### Finding the biaxial strain in the (001) plane that gives FeCo (CsCl type) a wanted density

The question here is which biaxial strain in the (001) plane gives FeCo (CsCl type) a density of 8.37 g/cm³, within 0.01 g/cm³. We calculate the density with PET-OMat-S, using UPET. Only the settings -3.6, -2.4, -1.2 and 0 % are open to us for calculations.

We start at 0 % and obtain 8.30 g/cm³. So far the result is too low. We know that stretching a crystal usually lowers its density. This points to -2.4 %, which yields 8.44 g/cm³. A linear estimate from the last two points puts the target at about -1.2 %. The closest setting available is -1.2 %, and it yields 8.37 g/cm³. The search stops here, with three runs in total, because this value matches 8.37 g/cm³ closely enough.